**SnTe2 (Fd-3m): density controlled by biaxial strain in the (001) plane**

Question: at which biaxial strain in the (001) plane does the density of SnTe2 (Fd-3m) reach 6.847 g/cm³, within 0.010 g/cm³? Calculations with LDA in the unnamed plane-wave code answer it. The accessible settings are limited to -3, -1.5, 0, +1.5 and +3 %.

First run: -3 %, giving 7.123 g/cm³. So far the value is too high, and stretching a crystal usually lowers its density. Hence the next run uses -1.5 %. Result: 7.077 g/cm³. Since the last step fell short, the search goes on to 0 %, which gives 6.999 g/cm³. A straight line through the last two runs reaches the target at about +2.9 %. The nearest available setting is +3 %, which gives 6.844 g/cm³. The target 6.847 g/cm³ is met within the tolerance, and the search ends.